## Finding a crystal with a target volume per atom among crystals that contain cadmium

We look for a volume per atom of 14.71 Å³, within 0.70 Å³, among 9 crystals that contain cadmium, calculating one candidate at a time with rev-vdW-DF2 in VASP 6.6.1. For guidance we use the mean atomic mass, which is known for all candidates:

```
candidate          mean atomic mass (u)
Cd6SeS5 (P-4m2)                    76.1
CdPb2I6 (P3m1)                    143.1
ZnCd2F6 (Immm)                     44.9
Mg2CdSnSe4 (Pmm2)                  74.5
In2CdSnO6 (P-3m1)                  55.7
BeCdH2F2 (Cmmm)                    26.9
CdSnTeS (Pmn2_1)                   97.7
CdSnTeS (R3m)                      97.7
HfCdGe2O5 (P3m1)                   57.4
```

In earlier results for crystals that contain cadmium, the volume per atom mostly rises with the mean atomic mass, so a higher mean atomic mass points to a larger volume per atom. This guides our choice. The first candidate is BeCdH2F2, with a volume per atom of 12.31 Å³. This lies below the target. A crystal with a higher mean atomic mass comes next, namely ZnCd2F6 (44.9 u), and the result is 12.48 Å³. Too low. We pick a crystal with a higher mean atomic mass, In2CdSnO6 (55.7 u), and get 13.69 Å³. A straight line through the last two results puts the target at a mean atomic mass of about 64.8 u. Of the crystals left, HfCdGe2O5 (57.4 u) comes nearest, and it gives 14.83 Å³. So this is the crystal we wanted, found after four runs.